**Searching crystals that contain magnesium for a target minimum direct gap**

Among 8 crystals that contain magnesium, you look for a minimum direct gap of 0.742 eV, with a tolerance of 0.070 eV. The calculations run one by one in SIESTA with LDA.

The following table shows, for each candidate, the formation energy that earlier calculations report.

\begin{tabular}{lr}
\hline
candidate & formation energy (eV/atom) \\
\hline
MgHg2S3 (Pmn2\_1) & -0.76 \\
MgScSe2I (I-4m2) & -1.38 \\
MgSn3O4 (Pmm2) & -1.77 \\
Mg2In2Te2S3 (P-3m1) & -0.89 \\
MgSe (rock salt) & -1.34 \\
MgCd2S3 (P3m1) & -0.97 \\
MgZnS2 (P3m1) & -1.19 \\
K2MgF4 (I4/mmm) & -3.51 \\
\hline
\end{tabular}

Past results for crystals that contain magnesium guide the search. In these crystals a higher formation energy mostly means a smaller minimum direct gap.

First you compute MgZnS2 and get 2.573 eV. The value is too high. Next is MgHg2S3, whose formation energy of -0.76 eV/atom is higher, and the result is 0.389 eV. The last two points suggest, on a straight line, a formation energy of roughly -0.83 eV/atom. Among the remaining crystals Mg2In2Te2S3 is closest, at -0.89 eV/atom. Its result is 1.374 eV. After three runs, the search stops. The results and the search rule put the formation energy of the wanted crystal between -0.89 eV/atom and -0.76 eV/atom. No untried candidate falls in this window, so the search returns no crystal. Of all results, MgHg2S3 comes closest, with 0.389 eV.